This section looks for the pressure that brings the mean nearest-neighbour distance of RuGe (P2_13) to 2.443 Å within 0.001 Å. Each run is an r2SCAN calculation in VASP. Runs can only be done at the following settings: 0, 2, 4 and 8 GPa.

The first run, at 0 GPa, gives 2.451 Å. A value that is too high has to be corrected, and because pressure usually brings the atoms closer together, the correction means going to 4 GPa. That run gives 2.443 Å. This is within the tolerance of the target, so the search stops here.